Finding the pressure that gives MgSnN2 (R3m) a target mean nearest-neighbour distance

The task is to find the pressure at which MgSnN2 (R3m) has a mean nearest-neighbour distance of 2.0515 Å, to within 0.0020 Å. The mean nearest-neighbour distance is calculated with PBE in VASP. We are restricted to runs at 0, 2.5, 5, 7.5 and 10 GPa.

Starting at 0 GPa, we obtain 2.0654 Å. The value so far is too high. Since pressure usually brings the atoms closer together, the next setting to try is 5 GPa, which gives 2.0398 Å. A straight line through the last two runs reaches the target at about 2.7 GPa. The nearest available setting is 2.5 GPa, which gives 2.0520 Å. The search is therefore complete after three runs, with the result within the tolerance.